This search goes through 10 crystals that contain calcium to find one with a maximum zone-centre phonon frequency without LO shift of 309.8 cm⁻¹, within 30.0 cm⁻¹. The maximum zone-centre phonon frequency without LO shift is calculated with PBE+D3(BJ) in the unnamed plane-wave code, one candidate at a time. Here is the volume per atom of every candidate, taken from earlier calculations:

```
candidate      structure  volume per atom (Å³)
CaHBr             P4/nmm                18.961
CaCdI4              P2/m                37.345
CaAsTe3              R-3                32.648
CaHgH3F             Amm2                14.477
CaMgCl4             C2/m                24.851
Ca2BrCl3            P3m1                28.584
CaBiS2F           P4/nmm                21.169
Sr2CaCu2Sb2O8     I4/mmm                14.110
CaSe2             I4/mmm                25.171
CaCdCl4             P2/m                26.281
```

For crystals that contain calcium, earlier results show a common pattern: when the volume per atom is larger, the maximum zone-centre phonon frequency without LO shift is mostly lower. Let's use that to pick candidates.

First on the list is CaHgH3F, which gives a maximum zone-centre phonon frequency without LO shift of 1399.5 cm⁻¹. The value lies above the target. A crystal with a larger volume per atom is therefore next: CaAsTe3, whose volume per atom is 32.648 Å³. It gives 241.4 cm⁻¹. That falls short, so the next candidate is CaCdCl4, with a smaller volume per atom of 26.281 Å³. Its result is 261.7 cm⁻¹. Because the result is too low, we choose CaSe2, whose volume per atom of 25.171 Å³ is smaller. Its result is 248.7 cm⁻¹. Here CaSe2 breaks the rule of thumb, since its result lies further from the target. This shows that volume per atom is not everything, so we keep searching. Because the result is too low, we choose CaMgCl4, whose volume per atom of 24.851 Å³ is smaller. Its result is 314.0 cm⁻¹. This crystal matches the target, which ends the search after five runs.